The question here is which biaxial strain in the (001) plane gives CaCdSn2 (P4/mmm) a minimum optical phonon frequency of 56.0 cm⁻¹, within 1.0 cm⁻¹, and we settled it with PET-OMat-S calculations in UPET. The available runs are restricted to -1.2, 0, +1.2 and +2.4 %, and intermediate settings were not computed.

The search began at 0 %, where the value is 47.7 cm⁻¹. That falls short of the target. To learn which way to move, we ran a second calculation at +1.2 %, with a result of 42.2 cm⁻¹.

From a straight line through the two latest points, the target should lie at about −1.8 %. The closest setting, −1.2 %, gives 56.3 cm⁻¹. That is close enough to the target, 56.0 cm⁻¹, and the search stops here after three runs.